**A target formation energy among crystals of space group Pmm2 that contain palladium**

We seek, among 8 crystals of space group Pmm2 that contain palladium, a crystal whose formation energy equals 0.100 eV/atom to within 0.010 eV/atom. Each candidate is computed in turn with LDA in GPAW. For every candidate, mean atomic mass is known in advance:

```
candidate  mean atomic mass (u)
Co3Pd                        71
ZnNiPd2                      84
Ag3Pd3Sn2                   110
Zn2PdRu                      85
Ni3Pd                        71
CdNiPd2                      96
Mn3Pd                        68
GaNiPd2                      85
```

Within crystals of space group Pmm2 that contain palladium, previous results link a higher mean atomic mass mostly to a lower formation energy. The next candidate is chosen with this in mind. We begin with GaNiPd2, obtaining -0.324 eV/atom. Since the value is too low, Mn3Pd is tried next, having a lower mean atomic mass of 68 u. It yields 0.098 eV/atom. This identifies the crystal sought, which concludes the search.